Search for a given electron affinity among films with (11-20) faces

This entry seeks, among 11 films with (11-20) faces, one with an electron affinity of 4.392 eV, within 0.050 eV. The electron affinity is calculated for one candidate at a time with PBEsol in VASP.

Known values of the band gap from earlier calculations are collected for all candidates here.

\begin{tabular}{lrrr}
\hline
candidate & crystal structure & film & band gap (eV) \\
\hline
LiInO2(11-20) & R-3m & 9.5 Å & 1.568 \\
Cd5SeS4(11-20) & R3m & 4.2 Å & 2.054 \\
Al3InSb3As(11-20) & R3m & 13.0 Å & 0.344 \\
ZnCdO2(11-20) & R3m & 8.4 Å & 0.763 \\
Ga5As3P2(11-20) & R3m & 7.9 Å & 0.977 \\
AgBiPI(11-20) & R3m & 4.1 Å & 0.722 \\
Mg3ZnS4(11-20) & R-3m & 5.5 Å & 0.361 \\
BaSrI2F2(11-20) & R-3m & 6.4 Å & 3.181 \\
AlGa3As3P(11-20) & R3m & 4.0 Å & 1.646 \\
HfSiC2(11-20) & R3m & 11.5 Å & 0.473 \\
Mg5Zn5Se6O4(11-20) & – & 10 Å, O at the surface & 1.719 \\
\hline
\end{tabular}

Within films with (11-20) faces, earlier results link a larger band gap to a smaller electron affinity in most cases, which guides the choice of candidates.

The search opens with AlGa3As3P(11-20), whose electron affinity comes out as 3.773 eV. The value is below the target. A candidate with a smaller band gap, Ga5As3P2(11-20) at 0.977 eV, gives 4.132 eV. A straight line through the last two results puts the target at a band gap of about 0.492 eV. Of the remaining candidates, HfSiC2(11-20) comes nearest (0.473 eV) and gives 3.172 eV. The rule of thumb fails for HfSiC2(11-20), whose result moved away from the target. The search continues with this in mind, as band gap is not all that matters. With the result too low, Al3InSb3As(11-20) is chosen for its smaller band gap of 0.344 eV. It returns 4.394 eV. This crystal matches the target of 4.392 eV and is the one that was looked for. The search ends after four runs.